The biaxial strain in the (10-10) plane at which ZnCO3 (R-3c) reaches a given band gap

This part of the data set asks at which biaxial strain in the (10-10) plane the band gap of ZnCO3 (R-3c) reaches 3.729 eV, within 0.010 eV. The answer comes from calculations with PBE in ABINIT. Calculations exist at -3, -1.5, 0, +1.5 and +3 %. Settings in between were not run.

Starting at 0 %, the calculation gives 3.653 eV.

This is too low. With one run it is not yet clear which way to go, so a second run is made at -3 %. It gives 3.732 eV.

The result is within the tolerance, so the search stops here.